In this exercise, the mean nearest-neighbour distance of 11 crystals of space group R-3 is calculated candidate by candidate with PET-MAD-S 1.6 in UPET 0.3.1, until one is found at 1.48 Å within 0.05 Å.

The known values of the mean atomic mass for the candidates are given in the following table.

| candidate | mean atomic mass (u) |
|---|---|
| Li2NbSbO6 | 32 |
| CuSbC2O6 | 31 |
| AlInTe3 | 105 |
| LiBiBr6 | 87 |
| HfWH2O6 | 46 |
| NaMo6Se8 | 82 |
| LiBiF6 | 41 |
| CuAg5Sn6 | 110 |
| SICl | 65 |
| LiBiCl6 | 54 |
| La2HfPbO6 | 76 |

Among crystals of space group R-3, a higher mean atomic mass has mostly gone together with a larger mean nearest-neighbour distance in earlier results. We use this tendency to choose among the candidates.

1. The first calculation, for Li2NbSbO6, yields a mean nearest-neighbour distance of 1.96 Å.
2. This is too high, so a crystal with a lower mean atomic mass is taken next: CuSbC2O6, with a mean atomic mass of 31 u. It gives 1.49 Å.

This meets the requirement, and the search is complete after two runs.